For Ti5TaAl2C4 (P3m1), the volume per atom is to be brought to 13.12 Å³ within 0.05 Å³ by choosing the biaxial strain in the (0001) plane. Runs use r2SCAN in VASP 6.6.1. The choice is restricted to -1.2, 0, +1.2 and +2.4 %.

First run at 0 %: the result is 12.77 Å³. So far the result is too low. It is known that stretching a crystal usually gives it more volume. The search therefore moves to +1.2 %, which gives 12.99 Å³.

The last two runs, joined by a straight line, point to about +1.9 %. The run is made at +2.4 %, the nearest setting, and gives 13.23 Å³. Closest result: +2.4 %, at 13.23 Å³. It is still outside the tolerance. The target of 13.12 Å³ falls between the results for the neighbouring settings +1.2 % and +2.4 %, and a straight line between them reaches it at about +1.8 %. No setting fits.